**Search among crystals that contain phosphorus for a target Young's modulus**

Objective: a Young's modulus of 69 GPa ± 9 GPa among 13 crystals that contain phosphorus. Method: PET-OMat-S in UPET, one candidate per run. Starting point: mean nearest-neighbour distance per candidate, from earlier calculations.

| candidate | mean nearest-neighbour distance (Å) |
|---|---|
| ZnSiAsP (Cc) | 2.3290 |
| K4CdP2 (R-3m) | 2.9369 |
| Al2GaAsP2 (Imm2) | 2.4062 |
| KPbP (Imma) | 3.2462 |
| Ca2PCl (R-3m) | 2.8917 |
| ScInPN (P3m1) | 2.2810 |
| NiReP (P-62m) | 2.2627 |
| WP2 (P-6m2) | 2.2795 |
| Al4Ga2Sb3AsP2 (Pm) | 2.5026 |
| MnRhB2P2 (Pm) | 2.0872 |
| In2CdSnAs2P2 (Fmm2) | 2.5992 |
| B3PN2 (I-4m2) | 1.6743 |
| HgP2 (P4_32_12) | 2.3027 |

For crystals that contain phosphorus, earlier results link a larger mean nearest-neighbour distance to a mostly lower Young's modulus. The next candidate is chosen on that basis.

1. The first candidate is B3PN2. Its Young's modulus comes out as 488 GPa.
2. Above target. The next candidate, K4CdP2, has a larger mean nearest-neighbour distance of 2.9369 Å and returns 20 GPa.
3. By a linear estimate the target corresponds to a mean nearest-neighbour distance of about 2.8047 Å. The nearest remaining candidate, Ca2PCl (2.8917 Å), gives 50 GPa.
4. Below target. The next candidate, Al4Ga2Sb3AsP2, has a smaller mean nearest-neighbour distance of 2.5026 Å and returns 83 GPa.
5. A straight line through the last two results puts the target at a mean nearest-neighbour distance of about 2.6677 Å. Of the remaining candidates, In2CdSnAs2P2 (2.5992 Å) is nearest. It gives 70 GPa.

This is the crystal that was looked for, and the search ends.